For SnGeSiC (Cm), we seek the pressure at which the mean nearest-neighbour distance equals 2.0342 Å within 0.0030 Å, using LDA calculations in SIESTA. For reference, the available settings are 0, 5, 10 and 20 GPa, and no others.

Starting at 0 GPa, the calculation gives 2.0907 Å. So far the result is too high, and pressure usually brings the atoms closer together. The search therefore continues with 10 GPa, and the value becomes 2.0434 Å. The target is still ahead in the same direction. A run at 20 GPa gives 2.0292 Å. No setting meets the target of 2.0342 Å. The neighbouring settings 10 GPa and 20 GPa give results on either side of it, and both fall outside the tolerance. Of these, 20 GPa comes closest at 2.0292 Å. Interpolating linearly, the target would be reached at about 16.5 GPa.